This section determines the pressure at which the lattice parameter c of W2MoS9 (Cmmm) reaches 4.600 Å, within 0.003 Å. The answer is obtained from PBEsol calculations in the unnamed plane-wave code. The available runs are restricted to the settings 0, 1, 2, 3 and 4 GPa.

The initial run is made at 0 GPa and gives 4.634 Å.

It is known that pressure usually shortens the lattice parameters. With the present value too high, the appropriate next setting is 2 GPa, and it gives 4.601 Å. The value is within the tolerance of the target, so the search stops here, after two runs in total.